We want the lattice parameter a of Al2Ru (I4/mmm) to be 3.105 Å, give or take 0.005 Å. The setting we change is the pressure. Each run is a TPSS calculation in VASP. The calculations can be done at 0, 5, 10, 15 and 20 GPa. No other settings are available.

First run: at 0 GPa, we get 3.131 Å. With the value too high, we look to what we know: pressure usually shortens the lattice parameters. This points to 10 GPa, which gives 3.080 Å. From the last two runs, a linear estimate puts the target at about 5.1 GPa. We take 5 GPa, the closest available. It gives 3.105 Å. Good, that is within the tolerance. No more runs are needed.